## Volume per atom of ScAlN2 (P4/mmm) as a function of strain along [110] under uniaxial stress

Runs in VASP 6.6.1 with PBE are used to find the strain along [110] under uniaxial stress at which the volume per atom of ScAlN2 (P4/mmm) comes to 10.332 Å³, to within 0.010 Å³. The available settings are 0, +1.2, +2.4 and +3.6 %, and no others.

A first run is made at 0 %. It gives 10.201 Å³. So far the result is too low. It is known that stretching a crystal usually gives it more volume. The search therefore moves to +2.4 %, which gives 10.329 Å³. The result is within the tolerance. The search is complete after two runs.